**The band gap of CuAgS (Pnma) as a function of strain along [010] under uniaxial stress**

We search for the strain along [010] under uniaxial stress that brings the band gap of CuAgS (Pnma) to 0.646 eV, with a tolerance of 0.005 eV. Each run uses WC in SIESTA 5.4.2. Structure relaxation was done separately, with PBE, before these runs. Only the settings 0, +0.5, +1 and +1.5 % are available for runs.

Starting at +1.5 % gives 0.700 eV. The first result, taken at an end of the range, was too high. This leaves only one direction open. Running with +1 % gives 0.688 eV.

Still on the same side of the target, we go on to +0.5 %. This gives 0.649 eV. The value is close enough to the target, so the search ends after three runs.